The task is to find the pressure at which YRh2Si2 (I4/mmm) has a lattice parameter c of 9.846 Å, within 0.007 Å. Calculations with MACE-MPA-0, run in MACE, provide the answer. The available runs cover 0, 2, 4 and 6 GPa and nothing in between.

The search opens at 0 GPa, where the result is 9.946 Å. It is known that pressure usually shortens the lattice parameters. With the current value too high, the search moves to 4 GPa and obtains 9.867 Å.

A straight line through the last two runs reaches the target at about 5.1 GPa. The nearest available setting is 6 GPa, which gives 9.832 Å. None of the settings works. The target of 9.846 Å lies between the values from 4 GPa and 6 GPa, adjacent settings that both fall outside the tolerance. Of these, 6 GPa is closer, with 9.832 Å. Interpolating linearly, the target corresponds to about 5.2 GPa.